Which of 9 crystals of space group Pmm2 that contain gold has a maximum atomic spin moment of 2.8 μB, to within 0.1 μB? To answer this, the maximum atomic spin moment is calculated for individual candidates in turn, using PBE in VASP 6.6.1.

Values of the density of states near the Fermi level from earlier calculations are available for all candidates and are tabulated below.

| candidate | DOS within 0.2 eV of the Fermi level (states/eV per atom) |
|---|---|
| MnAuIr2 | 0.951 |
| CoCuAuPt | 0.916 |
| ZnFeNiAu | 0.907 |
| MnNi2Au | 0.930 |
| CoAg2Au | 0.999 |
| CuAuPtRu | 1.091 |
| MnCo2Au | 0.930 |
| CoAgAu2 | 0.976 |
| MnFe2Au | 0.883 |

Earlier results for crystals of space group Pmm2 that contain gold show that those with a higher density of states near the Fermi level mostly have a smaller maximum atomic spin moment. This guides the choice of the next candidate. The search begins with CoCuAuPt. Its maximum atomic spin moment is calculated as 1.9 μB. To raise the result, the next crystal has a lower density of states near the Fermi level: MnFe2Au, at 0.883 states/eV per atom. Its calculation gives 3.4 μB. The linear estimate based on the last two results corresponds to a density of states near the Fermi level of approximately 0.896 states/eV per atom. The next candidate is therefore ZnFeNiAu, with 0.907 states/eV per atom, which gives 2.8 μB. The search is therefore complete, with this crystal as the result after three runs.